The task is to find, among 13 films that contain vanadium, a crystal whose density of states near the Fermi level is 0.40 states/eV per atom within 0.04 states/eV per atom. Each candidate is calculated in turn with PBEsol, using the unnamed code. The following table lists the mean nearest-neighbour distance of the candidates, as found in earlier calculations.

```
candidate       crystal structure                    film  mean nearest-neighbour distance (Å)
VCoB2(100)                  I-4m2                   4.4 Å                                 1.92
VIr3(111)              Cu3Au type                   6.6 Å                                 2.61
V6Mo(11-20)                   R-3                  11.1 Å                                 2.47
V2SeO3(100)                     –  9 Å, Se at the surface                                 1.93
VW3Si6Ge2(100)               C2/m                  11.8 Å                                 2.55
V8Pt(101)                  I4/mmm                   8.6 Å                                 2.44
VWN2(100)                    Imm2                   7.0 Å                                 2.03
TaVO4(010)                   Cmmm                   6.7 Å                                 1.92
Ti2V7(111)                      –  8 Å, Ti at the surface                                 2.48
V2AlC(10-10)             P6_3/mmc                  10.0 Å                                 2.15
HfVO4(001)                 P2_1/c                  15.3 Å                                 1.89
VGe2(11-20)                P6_222                   4.0 Å                                 2.47
ScVSi4(110)                  F222                   8.3 Å                                 2.47
```

For films that contain vanadium, earlier results indicate that the density of states near the Fermi level is mostly higher where the mean nearest-neighbour distance is larger. We let this steer the search.

The first candidate is VWN2(100), whose density of states near the Fermi level comes out at 0.53 states/eV per atom. To bring the value down, we move to V2SeO3(100), whose mean nearest-neighbour distance of 1.93 Å is smaller. Its result is 0.41 states/eV per atom. This is the crystal that meets the target of 0.40 states/eV per atom, and we stop after two runs.